The runs below seek the biaxial strain in the (0001) plane at which Cr5Te8 (P-3m1) has a mean nearest-neighbour distance of 2.7316 Å, within 0.0008 Å. All of them were carried out with PET-OMat-S in UPET. Runs can be carried out at -2, -1, 0, +1 and +2 % and at no other settings.

At -2 %, the starting point, the calculation yields 2.7128 Å.

The result up to here was too low. Given that stretching a crystal usually moves its atoms apart, the appropriate next setting was 0 %, and it gave 2.7253 Å.

A straight line through the last two runs reaches the target at about +1.0 %. The nearest available setting is +1 %, and the run there gives 2.7294 Å.

According to a linear estimate based on the last two runs, the target is reached at about +1.5 %. The nearest available setting is +2 %, where the result is 2.7334 Å.

No setting met the tolerance. +1 % and +2 % are neighbouring settings whose results lie on either side of the target of 2.7316 Å, but neither comes close enough. The closer of the two is +2 %, with 2.7334 Å, and a straight line between the two results reaches the target at about +1.5 %.